## Selecting among crystals that contain germanium by their minimum direct gaps

The aim is to find, among 13 crystals that contain germanium, one with a minimum direct gap of 0.8 eV to within 0.1 eV. I compute the minimum direct gap for one candidate at a time using WC in GPAW 26.7.0. Before these calculations, I relaxed the crystal structures with a different method, r2SCAN.

The mean atomic mass is already known for every candidate and is listed below.

```
candidate  structure  mean atomic mass (u)
GeO2          P3_221                 34.88
Si2Ge       I4_1/amd                 42.93
ZrHfGe2O6       Amm2                 51.10
SiGe            Pmna                 50.36
Al2SiGeO7         Cm                 24.24
Si5GeN8           Pm                 23.22
Sr6GeO8        Fm-3m                 48.42
Ti3GeO8         Pmmm                 28.69
TiGe2SnO6      Fm-3m                 40.78
Zr2HfGeO8         Cm                 46.80
Zr2SiGeO8        I-4                 34.26
Ba6GeO8        Fm-3m                 68.31
Ca6GeO8        Fm-3m                 29.41
```

Since earlier results for crystals that contain germanium mostly pair a higher mean atomic mass with a smaller minimum direct gap, I use the mean atomic mass to pick which candidate to try.

The first candidate is GeO2, for which I obtain 3.5 eV. Since the value is too high, the next candidate should have a higher mean atomic mass. I take Ba6GeO8 (68.31 u), which yields 0.9 eV. The value agrees with 0.8 eV within the tolerance, so this crystal is the answer to the search.